The question is at which biaxial strain in the (001) plane the band gap of ScOF (P2_1/c) reaches 5.044 eV, within 0.009 eV. I answered it with r2SCAN calculations in GPAW. We can run the calculations at -1, 0, +1 and +2 % and at no other setting.

Starting at 0 %, the result is 5.019 eV. The result lies below the target, so a second point is needed to find the direction. At +2 % the value is 4.844 eV.

The last step went the wrong way, so the next run is at -1 %, on the other side. It gives 5.041 eV. That meets the target within the tolerance, and the search ends there.

The table below lists every run from the steps above in chronological order.

| strain (%) | band gap (eV) |
|---|---|
| 0 | 5.019 |
| 2 | 4.844 |
| -1 | 5.041 |